# Identification of a crystal with a given bulk modulus from among crystals that contain carbon

Using PET-OMAD-S in UPET, the bulk modulus is calculated for one candidate after another, in order to find which of 11 crystals that contain carbon reaches 164.15 GPa within 7.00 GPa.

The formation energy of each candidate is known from earlier calculations and is listed below.

```
candidate           formation energy (eV/atom)
W2C (P-31m)                             -0.071
Hf2NbC2N (I4mm)                         -1.234
Ti4Mo4C5 (Cm)                           -0.542
TaGaC2 (P3m1)                            0.367
HfTa2Nb2C5 (Imm2)                       -0.753
SiGe3C2 (P6_3/mmc)                       0.856
VGaC2 (P6_3mc)                           0.407
HfSiC2 (P-4m2)                           0.010
HfTaVC2 (R3m)                           -0.615
Ta3W2C5 (I4/mmm)                        -0.324
Ta2Nb2BC (P-3m1)                        -0.472
```

Among crystals that contain carbon, the bulk modulus has in earlier results mostly fallen as the formation energy rises, and the search is guided accordingly.

Starting with Ta3W2C5, the calculated bulk modulus is 326.72 GPa.

The result lies above the target. The next choice is therefore SiGe3C2, whose formation energy of 0.856 eV/atom is higher. Its result is 99.07 GPa.

The last two results, joined by a straight line, point to a formation energy of about 0.519 eV/atom. The nearest candidate left is VGaC2 (0.407 eV/atom), which gives 163.59 GPa.

This lies within the tolerance, and the crystal is accordingly the one sought.